For MgAlNi6C2 (P4/mmm), the pressure is to be found at which the lattice parameter a equals 3.7452 Å within 0.0040 Å. Runs are made with AM05 in VASP 6.6.1. Runs are limited to the following settings: 0, 5, 10 and 15 GPa.

At 10 GPa, a value of 3.6890 Å is obtained.
The current value being too low, the next setting is taken on the side indicated by the fact that pressure usually shortens the lattice parameters. At 5 GPa, 3.7148 Å is found.
From a straight line through the two latest points, the target is expected at about -0.9 GPa. A run at 0 GPa, the nearest possible setting, gives 3.7440 Å.
Accordingly, 0 GPa is the setting sought, with a value of 3.7440 Å.